**Electron affinity screening across films that contain sulfur**

The task is to find which of 17 films that contain sulfur has an electron affinity of 3.8 eV, within 0.1 eV. Single-candidate runs with PBE+D3(BJ) in CP2K are used. Structures: relaxed with PBE prior to the calculations reported here. For each candidate, the band gap from earlier calculations is as follows.

```
candidate        crystal structure                    film  band gap (eV)
Ga2CS(11-20)                   R3m                   8.8 Å           0.66
AgGaS2(110)                  I-42d                   6.1 Å           1.91
LaCuSO(100)                 P4/nmm                   6.0 Å           0.96
CuInS2(11-20)                 P3m1                   3.9 Å           1.08
K2Ge2CS(11-20)                P3m1                   7.0 Å           0.43
LiAlS2(11-20)                  R3m                   9.5 Å           2.11
Cs2C2SN2O(100)                   –   8 Å, O at the surface           4.14
KSbS2(001)                    C2/c                  11.9 Å           1.45
CsGaS2(001)                   C2/c                   5.5 Å           2.77
ZnHgS2(11-20)                  R3m                   8.1 Å           1.36
La4S5O(010)                     Cm                   4.3 Å           2.35
Cs2TeC2SN2(100)                  –  8 Å, Te at the surface           3.57
LaLuS3(100)                 P2_1/m                  20.6 Å           1.97
SrS(110)                 rock salt                  12.9 Å           2.18
Cs2SeC2SN2(100)                  –  8 Å, Se at the surface           3.80
Ba2S3(110)                  I4_1md                   8.6 Å           2.14
ZnCd2S3(11-20)                P3m1                   4.1 Å           2.31
```

Among films that contain sulfur, a larger band gap mostly goes with a smaller electron affinity, according to earlier results. The choice of the next candidate follows this trend. Run 1: LiAlS2(11-20), electron affinity 4.0 eV. This is too high, so a crystal with a larger band gap is next: ZnCd2S3(11-20), with a band gap of 2.31 eV. It gives 3.8 eV. This is within the tolerance of the target, so this crystal is the one sought.